At what share of Zr replaced by Sc does the volume per atom of ZrB2 (P6/mmm) reach 10.01 Å³, to within 0.01 Å³? We answer this with calculations using PBEsol in VASP 6.6.1. We can carry out runs at 0, 33.3, 66.7 and 100 % and at no other settings.

Starting at 0 %, we find 10.09 Å³. Starting at an end of the range gave a value that was too high. That leaves a single direction to search in, and the next choice is 66.7 %. It yields 9.94 Å³.

A straight line through the last two runs reaches the target at about 36 %. The nearest setting available is 33.3 %, which gives 10.01 Å³. That is close enough to the target of 10.01 Å³, so we stop.